Here is our question. At which biaxial strain in the (001) plane does the density of TaRu (P4/mmm) reach 14.645 g/cm³, within 0.020 g/cm³? We answer it with PBE calculations in VASP. Keep in mind that only a few settings are available. They are -2, -1, 0, +1 and +2 %.

Let us start with -2 %. The result is 14.869 g/cm³. The current value is too high. Here the physics helps, since stretching a crystal usually lowers its density. The next setting is therefore -1 %. It gives 14.741 g/cm³. Let us use a straight line through the last two results. It suggests about -0.2 %. The closest setting we can run is 0 %. The result there is 14.638 g/cm³. This is within the tolerance. So the search stops here.